The pressure is varied until the density of LaAgSeO (I4_1md) comes to 7.630 g/cm³, within 0.030 g/cm³. The runs use PBEsol in CP2K 2026.2. Only 0, 2, 4 and 6 GPa are possible as settings for the runs.

The search starts at 0 GPa. The result is 7.128 g/cm³. So far the result is too low. It is known that pressure raises the density. This points to 4 GPa as the next setting, which gives 7.482 g/cm³. Drawing a straight line through the last two results puts the target near 5.7 GPa. The next run is at 6 GPa, the nearest setting available, and gives 7.631 g/cm³. That meets the target within the tolerance, so the search finishes with three runs.